At which share of I replaced by Cl does the band gap of PbI2 (single layer) come to 2.52 eV, within a tolerance of 0.03 eV? Calculations with PBEsol, carried out in FLEUR MaX-R8.1, are used to answer this. Runs were possible at 0, 16.7, 50, 83.3 and 100 % only, and the discussion below is confined to these settings.

At 0 %, the initial calculation yields a value of 2.45 eV. With the initial run placed at the end of the range and its result lying below the target, every remaining candidate setting lies on a single side. Of these, 50 % is taken next, and it gives 2.66 eV. From the last two runs, a linear estimate gives about 17 %. Of the available settings, 16.7 % lies closest, and it yields 2.52 eV. The result agrees with the target of 2.52 eV to within the tolerance, so no further runs are required.